The search covers 9 crystals that contain caesium, and ends when a candidate with a minimum direct gap of 4.7 eV, within 0.2 eV, is found. Each PBE calculation is done in VASP 6.6.1.

Previously calculated values of the formation energy are as follows for each candidate.

\begin{tabular}{lrr}
\hline
candidate & structure & formation energy (eV/atom) \\
\hline
CsNaCl2 & Cmcm & -1.891 \\
CsRbMg2Cl6 & P-6m2 & -1.976 \\
CsLiMoO4 & F-43m & -2.232 \\
Cs5SrCaP3 & I-4m2 & -0.431 \\
CsInTeSe & Fmmm & -0.816 \\
Cs2IBr & P4/mmm & -1.729 \\
Cs2Se & P2\_1/c & -1.064 \\
Cs2LiLaI6 & Fm-3m & -1.615 \\
Cs6IBrO2 & P4/mmm & -1.270 \\
\hline
\end{tabular}

Candidates are picked using a trend seen in earlier results for crystals that contain caesium, where a higher formation energy mostly goes with a smaller minimum direct gap. Starting with CsRbMg2Cl6, the result is 5.0 eV. This is too high, so a crystal with a higher formation energy is tried next: CsNaCl2, whose formation energy is −1.891 eV/atom. It gives 4.7 eV. With this result the crystal sought has been found, and the search ends.